The task: find, among 14 crystals that contain sulfur, a crystal whose band gap is 2.663 eV, within 0.060 eV. Each candidate gets its own G0W0@PBE calculation in VASP 6.6.1. PBE+D3(BJ) supplies the relaxed structures on which these calculations rest.

Our starting point is the mean atomic mass of each candidate, listed below.

```
candidate         mean atomic mass (u)
Zr2SeS3 (P3m1)                   59.60
HfSeS (R3m)                      96.51
SnS2 (Fd-3m)                     60.94
PtSnS4 (C2/m)                    73.67
Bi2S3 (R-3m)                    102.83
PtSnSe2S2 (Pm)                   89.31
GaSBr (Pmmn)                     60.56
SiGeS4 (P-4m2)                   38.16
W4TeS7 (Cm)                      90.62
Mo2TeSe2S (P3m1)                 84.92
Mo4Se3S5 (Pm)                    65.08
CdS (wurtzite)                   72.23
Sn3Se4S2 (C2/m)                  81.79
SiS2 (CdI2 type)                 30.74
```

The choice follows a trend seen in earlier results for crystals that contain sulfur. Those with a higher mean atomic mass mostly have a smaller band gap.

We begin the search with HfSeS and obtain 0.793 eV. That is too low, so we turn to a crystal with a lower mean atomic mass: SiGeS4, with 38.16 u. It gives 2.645 eV. The result lies within the tolerance of the target, which makes this the crystal we seek.